The aim is to find the biaxial strain in the (001) plane that brings the mean nearest-neighbour distance of AgAuPd6Sn4 (C2/m) to 2.7130 Å, with a tolerance of 0.0005 Å. Runs were done with PBEsol in VASP 6.6.1. Apart from -2, -1, 0, +1 and +2 %, no settings are accessible to the runs.

The initial run was done at 0 % and yields 2.7084 Å. The value so far is too low. Since stretching a crystal usually moves its atoms apart, the next run uses +2 %, which gives 2.7131 Å. The result is close enough to the target of 2.7130 Å, and two runs were needed in total. An interpolation between the calculated points places exactly 2.7130 Å at roughly +1.96 %.